This page tracks a search through 15 crystals of space group Pmm2 for a shear modulus of 46.8 GPa within 2.0 GPa, with each candidate calculated separately in CP2K 2026.2 at the PBE level. From previous calculations we already know the formation energy of each candidate. These values are listed here.

<table>
<tr><th>candidate</th><th>formation energy (eV/atom)</th></tr>
<tr><td>Al4SbAs3</td><td>-0.40</td></tr>
<tr><td>SrHf7</td><td>0.28</td></tr>
<tr><td>PdIrSi2</td><td>-0.49</td></tr>
<tr><td>AlGaSbP</td><td>-0.29</td></tr>
<tr><td>AlGaPN</td><td>-0.49</td></tr>
<tr><td>TiVGe2</td><td>-0.27</td></tr>
<tr><td>GeSn2Pb5</td><td>0.18</td></tr>
<tr><td>AlGaSbAs</td><td>-0.28</td></tr>
<tr><td>Al3Ir</td><td>-0.43</td></tr>
<tr><td>Si5GeSn2</td><td>0.12</td></tr>
<tr><td>AlInSbAs</td><td>-0.21</td></tr>
<tr><td>GeSn2Pb</td><td>0.12</td></tr>
<tr><td>TiAl3</td><td>-0.25</td></tr>
<tr><td>BaSrTiSnO6</td><td>-2.58</td></tr>
<tr><td>PtIrWMo</td><td>-0.32</td></tr>
</table>

For crystals of space group Pmm2, earlier results suggest that the formation energy and the shear modulus mostly move in opposite directions, so those with a higher formation energy tend to have a lower shear modulus. This guides the choice.

Starting with PtIrWMo, the shear modulus is 178.8 GPa.

That is too high, so a crystal with a higher formation energy is next: SrHf7, whose formation energy is 0.28 eV/atom. It gives 45.7 GPa.

This crystal therefore fulfils the search, which ends after two runs.